The question is which strain along [010] under uniaxial stress brings the minimum direct gap of Sc2In2P3F3 (C2) to 1.452 eV, within 0.007 eV. Calculations with G0W0@PBE in VASP answer it. Structure relaxation used a different method: HSE06. The set of possible settings is limited to -3, -1.5, 0, +1.5 and +3 %.

The search starts at 0 %. The result is 1.377 eV.

The value falls short of the target. One run cannot show which way to go. A second run at +1.5 % gives 1.415 eV.

A straight line through the last two results points to roughly +3.0 %. The next run uses +3 %, the nearest setting. It yields 1.453 eV.

The value falls inside the tolerance. The search took three runs in all.